Which of 12 films with (11-20) faces has an electron affinity of 3.530 eV, within 0.040 eV? We answer this one candidate at a time. Each calculation uses SCAN in VASP 6.6.1. The geometry of each crystal was first relaxed with PBEsol. Each candidate's band gap was calculated before. The values are listed here.

| candidate | crystal structure | film | band gap (eV) |
|---|---|---|---|
| AlIn2AsP2(11-20) | P3m1 | 6.1 Å | 0.756 |
| Ga5In3Sb2N10(11-20) | – | 8 Å, Sb at the surface | 1.577 |
| AlIn2Sb3(11-20) | P3m1 | 9.1 Å | 0.874 |
| LiInAsCl(11-20) | R3m | 8.4 Å | 1.891 |
| AlGaIn2N4(11-20) | R3m | 8.3 Å | 0.870 |
| Sn2TeS(11-20) | R-3m | 4.3 Å | 1.336 |
| BeO(11-20) | wurtzite | 8.1 Å | 6.751 |
| SnPbTeS(11-20) | R3m | 8.6 Å | 1.002 |
| Mg2AsCl(11-20) | R3m | 6.5 Å | 0.966 |
| GaInN2(11-20) | – | 8 Å, In at the surface | 1.006 |
| SnPbTeSe(11-20) | R3m | 6.6 Å | 0.441 |
| MgGeN2(11-20) | P3m1 | 9.6 Å | 1.043 |

Among films with (11-20) faces, a larger band gap mostly goes with a smaller electron affinity. Earlier results show this. We use it to pick the next candidate. The search begins with AlIn2Sb3(11-20). It gives 3.939 eV. The result lies above the target. So we move to a larger band gap. Ga5In3Sb2N10(11-20), with 1.577 eV, gives 3.635 eV. Draw a straight line through the last two points. It meets the target near a band gap of 1.820 eV. LiInAsCl(11-20) is closest, at 1.891 eV, and yields 3.513 eV. This crystal is the one we were looking for. The search ends.